The question is which of 15 crystals that contain tin has a minimum direct gap of 2.40 eV, within 0.09 eV. I calculate the minimum direct gap with LDA in GPAW 26.7.0, one candidate at a time. Here is the mean nearest-neighbour distance for each candidate, as known from earlier calculations.

\begin{tabular}{lrr}
\hline
candidate & structure & mean nearest-neighbour distance (Å) \\
\hline
BaSrTiSnO6 & Pmmm & 2.1260 \\
SnSiO4 & I-4 & 1.6783 \\
SnPbO3 & Amm2 & 2.0774 \\
ZrSnPb2O6 & P4/mmm & 2.1841 \\
ZrHfSn2S8 & P3m1 & 2.5361 \\
BaSnS2 & P2\_1/c & 2.6656 \\
SnF4 & I4/mmm & 1.9289 \\
ScAuSn & half-Heusler & 2.7526 \\
Hf3SnO8 & P-4m2 & 2.0360 \\
Sn3SeS5 & P3m1 & 2.5747 \\
Ba4TiSnO8 & C2/m & 2.1782 \\
SnS2 & I-42d & 2.3962 \\
TiSn3O8 & I-42m & 1.9471 \\
Ba2SnS3 & P-3m1 & 3.0302 \\
ZrSnS4 & P-3m1 & 2.5416 \\
\hline
\end{tabular}

The choice follows a trend from earlier results for crystals that contain tin: a larger mean nearest-neighbour distance mostly comes with a smaller minimum direct gap.

Ba2SnS3 goes first, at 1.52 eV. Since the result lies below the target, I pick Sn3SeS5, whose mean nearest-neighbour distance is smaller at 2.5747 Å. It gives 1.16 eV. Against the rule of thumb, Sn3SeS5 takes me further from the target. Clearly more than the mean nearest-neighbour distance matters. Since the result lies below the target, I pick Hf3SnO8, whose mean nearest-neighbour distance is smaller at 2.0360 Å. It gives 2.78 eV. A linear estimate places the target at a mean nearest-neighbour distance near 2.1624 Å. Among the remaining crystals, Ba4TiSnO8 with 2.1782 Å is closest. It gives 2.92 eV. The value for Ba4TiSnO8 moves away from the target, which shows that the mean nearest-neighbour distance is not the whole story. Since the result lies above the target, I pick SnS2, whose mean nearest-neighbour distance is larger at 2.3962 Å. It gives 1.42 eV. The linear estimate from the last two results points to a mean nearest-neighbour distance of about 2.2538 Å. ZrSnPb2O6 is nearest among those left, with 2.1841 Å, and comes out at 2.37 eV. It falls within the tolerance, so this crystal is the one, found after six runs.